This section describes a search for the biaxial strain in the (111) plane that brings the mean nearest-neighbour distance of RbZnF3 (cubic perovskite) to 2.2687 Å, within a tolerance of 0.0005 Å. All runs used SevenNet-l3i5 in SevenNet. Only the settings 0, +0.5, +1 and +1.5 % are accessible in these calculations.

The first run, at 0 %, gives 2.2659 Å. Our value is too low. We know that stretching a crystal usually moves its atoms apart, so the next setting to try is +1 %, and it yields 2.2719 Å.

The linear estimate based on the last two runs is about +0.47 %. At +0.5 %, the nearest setting available, the result is 2.2688 Å. This is within the tolerance, so the search is complete.